Question: which of these 8 crystals of three elements reaches an effective electron mass of 0.133 mₑ, within 0.007 mₑ? We answer it with PBE+D3 in SIESTA 5.4.2, one candidate per run. We did not relax the structures with the same method. The relaxation was done before, with PBEsol. Here is the minimum direct gap for each candidate, taken from earlier calculations.

```
candidate,structure,minimum direct gap (eV)
Al2In3As5,Imm2,0.560
Ga4InN5,R-3m,0.954
MgHg4S5,I-4m2,0.305
CdSnO3,R32,0.662
AlGa4Sb5,R3m,0.308
MgZn4S5,R3m,2.584
Ge2SiN4,P2_1/m,2.885
LiCuS,P4_2/mmc,0.680
```

Which candidate comes next? For crystals of three elements, earlier results help. A larger minimum direct gap there mostly means a larger effective electron mass. Candidate 1 is AlGa4Sb5. We get an effective electron mass of 0.022 mₑ. This is too low. So we pick a crystal with a larger minimum direct gap: LiCuS, with 0.680 eV. It gives 0.131 mₑ. This is the crystal we were looking for.